**Searching crystals that contain hydrogen for a given Debye temperature**

Here 15 crystals that contain hydrogen are searched for a Debye temperature of 279.1 K, within 10.0 K. SevenNet-0 runs in SevenNet take them one after another.

The mean atomic mass is already known for every candidate:

| candidate | structure | mean atomic mass (u) |
|---|---|---|
| Al3GaH12 | R-3m | 10.17 |
| NbHN | Pmn2_1 | 35.97 |
| Mg3CdH6F2 | Amm2 | 19.11 |
| K2CdH4 | I4/mmm | 27.81 |
| NaHO | Pbcm | 13.33 |
| ScHO2 | Pnma | 19.49 |
| NaLiH4Cl2O2 | Cmcm | 13.69 |
| CsKHfH6O6 | R3 | 30.17 |
| RbMnH3 | cubic perovskite | 28.69 |
| MgAs2H4O8 | P-1 | 20.41 |
| SrAs2H4O8 | P-1 | 24.63 |
| CaCdH2Cl2O2 | P3m1 | 32.18 |
| K2MgH4 | I4/mmm | 15.22 |
| NdHS | P4/nmm | 59.10 |
| LuHS | P4/nmm | 69.35 |

For crystals that contain hydrogen, a higher mean atomic mass has mostly come with a lower Debye temperature in earlier results, and the choice uses this.

1. The first candidate is SrAs2H4O8. Its Debye temperature comes out as 342.1 K.
2. The last result is above the target, so the search moves to a higher mean atomic mass. CaCdH2Cl2O2, with 32.18 u, gives 245.2 K.
3. Joining the last two results by a straight line points to a mean atomic mass of roughly 29.54 u. CsKHfH6O6 lies nearest with 30.17 u and yields 208.3 K.
4. Mean atomic mass pointed one way, but the result for CsKHfH6O6 went the other. The rule of thumb has limits. To bring the value up, the next candidate has a lower mean atomic mass: K2CdH4 (27.81 u). It returns 275.8 K.

The search ends here, after four runs. This crystal is the one sought.